For Al5CoNi4 (P4/m), we look for the thickness of a film with (110) faces at which the work function comes to 4.281 eV, within 0.005 eV. Each run is a calculation with PBE in VASP. Calculations are available only at the following settings: 4.6, 9.1, 13.7 and 18.3 Å.

The first run, at 13.7 Å, gives 4.257 eV. Too low, then. One result alone does not show the direction, so the next run is at 9.1 Å. The result is 4.280 eV. So the answer is 9.1 Å, where the value is 4.280 eV. The search needed two runs.